Using SIESTA with LDA, I determine at which biaxial strain in the (110) plane the band gap of GeO2 (rutile) is 1.128 eV, to within 0.020 eV. The set of settings I can compute is fixed to 0, +0.5, +1 and +1.5 %, and no other setting can be checked.

I start at 0 %. The result is 1.262 eV. I began at the extreme setting of the range. That result was above the target, which leaves only the settings on one side. With +1 % I get 1.006 eV. From a straight line through the last two results, I expect the target near +0.52 %. At +0.5 %, the nearest setting I can use, the result is 1.133 eV. This is within the tolerance, so I stop here.

The table below lists all runs described above, in the order in which I made them.

```
strain (%),band gap (eV)
0,1.262
1,1.006
0.5,1.133
```